At which share of Zr replaced by Ti does the mean nearest-neighbour distance of ZrSeS (P6_3mc) reach 2.454 Å, give or take 0.007 Å? Calculations with r2SCAN+D3(BJ) in the unnamed plane-wave code can answer that. Only 0, 25, 50, 75 and 100 % are available as settings for the runs.

The search opens at 75 %, with a result of 2.478 Å.

That lies above the target. To see which way to go, a second run is made at 50 %, and it gives 2.500 Å.

The last step made things worse, so the search turns back to 100 % on the other side. There the result is 2.454 Å.

With this result inside the tolerance, the search is complete after three runs.

The table below lists every run described above, in the order in which they were made.

| share replaced (%) | mean nearest-neighbour distance (Å) |
|---|---|
| 75 | 2.478 |
| 50 | 2.500 |
| 100 | 2.454 |